# Screening crystals that contain silver for a specified density

Of 17 crystals that contain silver, which reaches a density of 5.31 g/cm³, within 0.30 g/cm³? Calculations with r2SCAN in the unnamed code answer this, one candidate at a time. The following table gives the known mean atomic mass of each candidate.

| candidate | mean atomic mass (u) |
|---|---|
| Sc2Nb2AgAu (Cm) | 96.76 |
| BaAgBi (P6_3/mmc) | 151.39 |
| TaAgS3 (Cmcm) | 77.00 |
| YAgO2 (R-3m) | 57.19 |
| Cu2Ag10Sn3Sb (Pm) | 105.23 |
| LiAgB2S4 (I-4) | 33.08 |
| Al4Ni3Ag (Cmmm) | 48.98 |
| TaAg4 (I4/m) | 122.49 |
| CdAg2SnSe4 (I-42m) | 95.34 |
| AgTcO4 (I4_1/a) | 44.81 |
| Cs3Ag3Bi2 (P-6m2) | 142.54 |
| ScZrAg6 (P-6m2) | 97.93 |
| LiAl3Ag2Te6 (P31m) | 89.10 |
| AgPt (I4_1/amd) | 151.48 |
| GaAg3 (Cu3Au type) | 98.33 |
| La2TlCdAg4 (P4/mmm) | 128.26 |
| La4Mg3InAg8 (Pm-3m) | 100.40 |

Earlier results for crystals that contain silver show that a higher mean atomic mass mostly goes with a higher density. This guides the choice of candidates. The first candidate is CdAg2SnSe4, with a density of 5.65 g/cm³. Too high. Next is a crystal with a lower mean atomic mass: LiAl3Ag2Te6, at 89.10 u. It gives 5.49 g/cm³. The result is within the tolerance. This crystal is the one sought, found after two runs.